**Screening films with (111) faces for a target surface energy**

The aim is to find which of 14 films with (111) faces has a surface energy of 0.7 J/m², within 0.1 J/m². The surface energy is calculated for one candidate at a time with EAM in LAMMPS 22 Jul 2025. The mean nearest-neighbour distance of each candidate is known from earlier calculations and is listed below.

| candidate | crystal structure | film | mean nearest-neighbour distance (Å) |
|---|---|---|---|
| Ru(111) | fcc | 13.2 Å | 2.710 |
| MgAg3(111) | Cu3Au type | 9.6 Å | 2.853 |
| Co3Ag(111) | Cu3Au type | 6.4 Å | 2.548 |
| Cu3Au(111) | Cu3Au type | 10.7 Å | 2.588 |
| Fe3Ni(111) | Cu3Au type | 6.0 Å | 2.446 |
| Al2Pd(111) | antifluorite | 13.7 Å | 2.574 |
| Ag3Pd(111) | Cu3Au type | 11.8 Å | 2.799 |
| FeCo3(111) | Cu3Au type | 8.0 Å | 2.487 |
| CuAu3(111) | Cu3Au type | 6.9 Å | 2.702 |
| FePd3(111) | Cu3Au type | 9.0 Å | 2.666 |
| Pd(111) | fcc | 11.4 Å | 2.703 |
| Ag3Au(111) | Cu3Au type | 4.7 Å | 2.758 |
| FeNi3(111) | Cu3Au type | 10.2 Å | 2.491 |
| AuPt3(111) | Cu3Au type | 4.6 Å | 2.648 |

The candidates are films with (111) faces. For such films with (111) faces, earlier results link a larger mean nearest-neighbour distance with a lower surface energy in most cases. The choice relies on this link. The search starts with Fe3Ni(111), which gives 1.6 J/m². Since the value is above the target, a crystal with a larger mean nearest-neighbour distance is chosen next. This is FePd3(111) (2.666 Å), which gives 1.6 J/m². To bring the value down, MgAg3(111) is calculated next, with a larger mean nearest-neighbour distance of 2.853 Å. It yields 0.7 J/m². With this result the target of 0.7 J/m² is met, and the search stops after three runs.